The film height of ZnSn3O4 (single layer) as a function of biaxial strain in its plane

We want to find the biaxial strain in its plane at which ZnSn3O4 (single layer) has a film height of 2.325 Å, to within 0.007 Å. The calculations use PET-MAD-S 1.6 in UPET 0.3.1. Only the settings 0, +1.5, +3 and +4.5 % can actually be computed here.

Our first calculation is at +4.5 %, and it gives 2.235 Å. We started at the edge of the range and landed too low. From here the search can only go one way, so we try +3 %. This gives 2.282 Å. Going by a straight line through the two latest runs, the target sits at about +1.6 %. We run at +1.5 % and obtain 2.327 Å. That meets the target, so we stop after three runs.